Setting the pressure to reach a chosen density in ReMo (P3m1)

We want to find the pressure at which the density of ReMo (P3m1) reaches 16.370 g/cm³, within 0.040 g/cm³. We answer this with calculations using PET-OMAD-S in UPET 0.3.1. Only the following settings are possible for the runs: 0, 4, 8 and 16 GPa.

We start at 8 GPa. The result is 15.958 g/cm³. It is known that pressure raises the density. The current value is too low, so the next setting was 16 GPa. This run gave 16.349 g/cm³. That is close enough to the target of 16.370 g/cm³. The search stops here.